## Protocol: setting the minimum direct gap of ZnCu2SiTe4 (I-42m) through the biaxial strain in the (001) plane

At which biaxial strain in the (001) plane does the minimum direct gap of ZnCu2SiTe4 (I-42m) reach 0.807 eV, within 0.020 eV? This is answered by calculations with GLLB-SC in GPAW 26.7.0. Structural relaxation was not part of these runs. It had been done before, with HSE06. Within this protocol, a run can be made at each of 0, +0.8, +1.6 and +2.4 %, and at no setting outside this list.

At +1.6 %, the starting point, the calculation gives 0.859 eV. The result exceeds the target. With only one run the direction is unclear, so +2.4 % is tried as a second point and gives 0.740 eV. The search ends without a match. Between +1.6 % and +2.4 % there is no further setting, and the target of 0.807 eV lies between their results. Neither is close enough. The nearer result belongs to +1.6 %, namely 0.859 eV. Interpolating linearly, the target would be reached at about +1.95 %.